This search looks for the biaxial strain in the (110) plane that brings the volume per atom of NaTl (Fd-3m) to 29.11 Å³ within 0.05 Å³. All runs use PBE in the unnamed plane-wave code. The available settings were limited to 0, +1, +2 and +3 %.

At 0 %, the first run yields 28.39 Å³. The value so far is too low. Since stretching a crystal usually gives it more volume, the next setting is +2 %, which gives 29.14 Å³.

That result lies close enough to 29.11 Å³, so no further run is needed. Interpolation between the runs puts the setting for exactly 29.11 Å³ at about +1.92 %.